We want the pressure that brings the minimum direct gap of CdS (zinc blende) to 1.013 eV, with a tolerance of 0.006 eV. To find it, we run calculations with PBEsol in Quantum ESPRESSO 7.5 at several settings. Only the settings 0, 1, 2 and 4 GPa are open to us, so we work with these.

As a starting point we take 0 GPa, which gives 0.971 eV. We began at one end of the range and got a value below the target. The search can only continue in one direction now. Trying 1 GPa gives 1.003 eV.

The direction was right, so we continue further, to 2 GPa. The result is 1.031 eV. No setting meets the target. The neighbouring settings 1 GPa and 2 GPa give results on either side of 1.013 eV, yet both miss the tolerance. Of the two, 1 GPa comes closest with 1.003 eV. Drawing a straight line between them, we would expect the target at about 1.4 GPa.